# Density of states near the Fermi level of Co (fcc) as a function of thickness of a film with (111) faces

LDA calculations in GPAW 26.7.0 locate the thickness of a film with (111) faces that gives Co (fcc) a density of states near the Fermi level of 1.024 states/eV per atom, within 0.010 states/eV per atom. A prior PBE relaxation fixes the structures used here. The setup permits calculations at 4.1, 8.1, 12.2 and 16.2 Å and at no other settings.

Starting at 16.2 Å, the result is 1.097 states/eV per atom. The search opens at the extreme end of the range, and the result there is too high. That leaves settings on one side only. We run 12.2 Å next and obtain 1.020 states/eV per atom. That meets the target of 1.024 states/eV per atom within the tolerance, and the search stops.